Search among crystals with the wurtzite structure for a given band gap

Goal: which of 12 crystals with the wurtzite structure has a band gap of 2.714 eV, within 0.200 eV? Band gap calculated one candidate at a time, with HSE03 in VASP 6.6.1. Geometry came from an earlier relaxation with PBE, not with the method used here. Mean atomic mass for all candidates, known beforehand:

```
candidate  mean atomic mass (u)
AlAs                       51.0
CdSe                       95.7
MgO                        20.2
GaP                        50.3
AlSb                       74.4
BeSe                       44.0
InN                        64.4
GaAs                       72.3
GaSb                       95.7
BN                         12.4
AlN                        20.5
CdTe                      120.0
```

We pick using a trend seen before in crystals with the wurtzite structure. Those with a higher mean atomic mass mostly have a smaller band gap. The trend is not assumed beyond crystals with the wurtzite structure. Run 1 is GaSb. Its band gap comes out at 0.326 eV. This is below the target, so a crystal with a lower mean atomic mass is next: GaP, with 50.3 u. It gives 1.902 eV. From the last two results, a straight line points to a mean atomic mass of about 26.9 u. Ran AlN (20.5 u): 5.162 eV. Linear estimate: mean atomic mass near 42.9 u. Nearest remaining candidate is BeSe, at 44.0 u. Got 4.005 eV. Result: none. Wanted a crystal with a mean atomic mass between 44.0 u and 50.3 u. This follows from the results so far and the rule that guided the search. No remaining candidate has a value there. GaP was nearest, at 1.902 eV.